**Dependence of the electronic permittivity of PbTiO3 (P4mm) on the biaxial strain in the (001) plane and choice of a working point**

The question here is which biaxial strain in the (001) plane gives PbTiO3 (P4mm) an electronic permittivity of 7.18, to within 0.05. Calculations with PBEsol, run in VASP, are used to answer it. Calculations are available only at the following settings: -3, -1.5, 0, +1.5 and +3 %.

A first calculation at +3 % returns 7.63. The value obtained at the extreme setting used first is too high. This leaves only the settings on one side to be examined, beginning with 0 %, for which the calculation gives 7.19. The deviation from the target is now within the tolerance. The search therefore ends after two runs.